Finding the share of N replaced by P at which Sc2AlGa3N6 (P31m) reaches the wanted density

This report tracks a search for the share of N replaced by P that brings the density of Sc2AlGa3N6 (P31m) to 4.726 g/cm³ within 0.070 g/cm³, using PBEsol in VASP 6.6.1. The available settings are limited to 0, 16.7, 50, 83.3 and 100 %.

The first result, at 83.3 %, is 3.418 g/cm³. Too low. One point gives no direction, so the second run is at 50 %, giving 4.008 g/cm³. A linear estimate from the last two runs puts the target near 9 %. We run at 16.7 %, the closest available setting, and get 4.460 g/cm³. The last step moved toward the target without reaching it. At 0 %, further on, the result is 4.687 g/cm³. This is close enough to the target, and the search ends after four runs.